# Searching crystals of space group P3m1 for a wanted maximum zone-centre phonon frequency without LO shift

This entry records a search among 12 crystals of space group P3m1 for a maximum zone-centre phonon frequency without LO shift of 300 cm⁻¹, within 20 cm⁻¹. I run PET-OMat-S in UPET 0.3.1 for one candidate at a time. Below are the candidates with their known mean atomic mass.

| candidate | mean atomic mass (u) |
|---|---|
| AlIn2BAs4 | 71 |
| ZnSn2Te2Se | 106 |
| Al2CS | 25 |
| Si2Ge3C | 48 |
| VGe2Pb | 101 |
| HfTaNb4N6 | 68 |
| VMoP2 | 52 |
| Mg3Cu3SeS5 | 42 |
| Ga2InAs2P | 73 |
| ScAlBN3 | 21 |
| Co2NCl | 42 |
| Nb3Co2NiSi3 | 60 |

For crystals of space group P3m1, earlier results suggest that the maximum zone-centre phonon frequency without LO shift is mostly lower when the mean atomic mass is higher. I pick the next candidate with this in mind. The first candidate is HfTaNb4N6, and its maximum zone-centre phonon frequency without LO shift comes out as 560 cm⁻¹. Too high, so I move to a higher mean atomic mass and pick VGe2Pb (101 u). The result is 270 cm⁻¹. The value falls short, so the next candidate is Ga2InAs2P, with the lower mean atomic mass of 73 u. I get 313 cm⁻¹. I stopped here, since this crystal fits the target of 300 cm⁻¹.